Goal: find the strain along [010] under uniaxial stress at which Ti2PdIrSi4 (Pm) has a mean nearest-neighbour distance of 2.4551 Å, within 0.0007 Å. We use r2SCAN calculations in VASP 6.6.1. The data set covers -1.5, -0.75, 0, +0.75 and +1.5 % and no other settings.

At 0 %, the first run gives 2.4626 Å. The last value was too high. It is known that stretching a crystal usually moves its atoms apart. The next run therefore uses -0.75 %, and the result is 2.4585 Å. A straight line through the last two runs reaches the target at about -1.37 %. The nearest available setting is -1.5 %. It gives 2.4547 Å. This is within the tolerance. The search ends here.